**The hunt through crystals of space group C2 for a given band gap**

One by one, 16 crystals of space group C2 can be calculated with PBE0 in VASP. The question is which of them has a band gap of 6.1 eV, within 0.2 eV. All geometries had first been relaxed with PBEsol, a different method from the one used here. The following table lists the known mean atomic mass of each candidate.

```
candidate    mean atomic mass (u)
Al6Sb2As3P                     55
LiAl4Cu3O8                     27
In2B3N5                        33
ScGaSi2O7                      26
Tl3Cu5O4                       83
Li2TaNbO6                      38
V2ZnO6                         29
SiGe3O8                        31
Si2GeO6                        25
Al6Sb2AsP3                     48
Ti3GeO8                        29
LaScSi2O7                      32
ScAlSi2O7                      22
TiGe2O6                        32
CsRbSnI3Br3                   106
SiO2                           20
```

Earlier results for crystals of space group C2 show that those with a higher mean atomic mass mostly have a smaller band gap. This guides the choice of the next candidate.

Calculated first, SiO2 yields a band gap of 8.3 eV.

The result is too high. Aiming lower, we pick a candidate with a higher mean atomic mass, namely Al6Sb2AsP3 with 48 u, and obtain 2.3 eV.

That is too low, so the next candidate should have a lower mean atomic mass: ScAlSi2O7, at 22 u. It gives 7.5 eV.

That is too high, so the next candidate should have a higher mean atomic mass: Li2TaNbO6, at 38 u. It gives 6.1 eV.

The value lies within the tolerance, which makes this crystal the answer to the search.